Here the search runs over crystals, not settings: 13 crystals of three elements, each calculated in turn with r2SCAN in VASP, until one has a mean nearest-neighbour distance of 1.95 Å within 0.04 Å.

We already have the mean atomic mass for all of them, as listed below.

| candidate | structure | mean atomic mass (u) |
|---|---|---|
| Hf2SiN4 | P-3m1 | 63.0 |
| Ru2SiGe | Heusler | 75.7 |
| HfTi3O8 | Pmmm | 37.5 |
| NbSiC2 | P6_3mc | 36.3 |
| Zr2SiC | Pmmn | 55.6 |
| Ag3H2S | Immm | 59.6 |
| GaIn4Sb5 | I-4 | 113.8 |
| Cd3HgSe4 | Pm | 106.7 |
| MgGeSb2 | R-3m | 85.1 |
| Sr2AuP | Heusler | 100.8 |
| Cd4TeS3 | Pmm2 | 84.2 |
| Rh2SiGe | Pmc2_1 | 76.6 |
| KAg3Se2 | C2/m | 86.8 |

For crystals of three elements, earlier results suggest that the mean nearest-neighbour distance is mostly larger when the mean atomic mass is higher. We let this guide the search.

The calculation for Sr2AuP, the first candidate, gives 3.26 Å. To come down, we choose NbSiC2, whose mean atomic mass is lower, at 36.3 u. Its result is 1.96 Å. That is close enough to the target of 1.95 Å, so this crystal is the answer.